The share of Ge replaced by Hf is varied until the lattice parameter b of SiGe2SnO8 (Imm2) equals 6.4363 Å to within 0.0090 Å. Each run is a calculation with PBEsol in VASP 6.6.1. Calculations are available only at the following settings: 0, 25, 50, 75 and 100 %.

The first run, at 50 %, gives 6.5167 Å. The result lies above the target. To establish which way the value moves, a further run is made at 0 %. It yields 6.3707 Å. The straight line through the two latest results crosses the target at about 22 %. Accordingly, the next run is made at 25 %, the closest available setting. It gives 6.4423 Å. This result is within the tolerance, and the search ends after three runs.

For reference, all runs described above are summarised below in chronological order.

```
share replaced (%)   b (Å)
50                  6.5167
0                   6.3707
25                  6.4423
```